We look for a crystal among 15 crystals that contain lead with a Young's modulus of 54.91 GPa, to within 7.00 GPa. Each candidate is calculated separately, using PET-OMat-S in UPET 0.3.1. Earlier calculations have already provided the mean nearest-neighbour distance of these candidates. They are listed here.

```
candidate                  mean nearest-neighbour distance (Å)
Sc3PbC (Pm-3m)                                            2.47
MgPb2SeS2 (P-3m1)                                         2.87
Sn2Pb6Se5S3 (Pm)                                          2.95
Pb2Se3S (R-3m)                                            2.80
CdNi6Hg2Pb3 (P-6m2)                                       2.66
Na6WPbO8 (P2)                                             2.14
GdAgPb (P6_3/mmc)                                         3.02
PbZrO3 (cubic perovskite)                                 2.27
ZrTiPb2O6 (P4/mmm)                                        2.18
CsPbI3 (cubic perovskite)                                 3.46
SnPb2S3 (P-3m1)                                           2.96
Ge5Sn2Pb3 (I-4m2)                                         2.74
Cs2CdPbBr5Cl (P4/mmm)                                     3.07
Pb8Te3SeS4 (Pm)                                           3.02
Al7Pb (P4/mmm)                                            2.88
```

To choose the next candidate, the workflow relies on earlier results for crystals that contain lead: in these, a larger mean nearest-neighbour distance mostly comes with a lower Young's modulus.

First up is Cs2CdPbBr5Cl, with a result of 24.05 GPa. Too low, so we choose a smaller mean nearest-neighbour distance. The next candidate is Al7Pb (2.88 Å), which gives 44.08 GPa. A straight line through the last two results puts the target at a mean nearest-neighbour distance of about 2.78 Å. Of the candidates left, Pb2Se3S comes nearest (2.80 Å), and it gives 32.40 GPa. Against the rule of thumb, Pb2Se3S takes us further from the target. Clearly other factors matter besides the mean nearest-neighbour distance, so the search continues. Since the value is too low, we pick CdNi6Hg2Pb3, whose mean nearest-neighbour distance is smaller at 2.66 Å. The calculation gives 97.11 GPa. Drawing a straight line through the last two results, we expect the target near a mean nearest-neighbour distance of 2.75 Å. The closest remaining candidate is Ge5Sn2Pb3 at 2.74 Å, which gives 55.65 GPa. This is the crystal the search was looking for.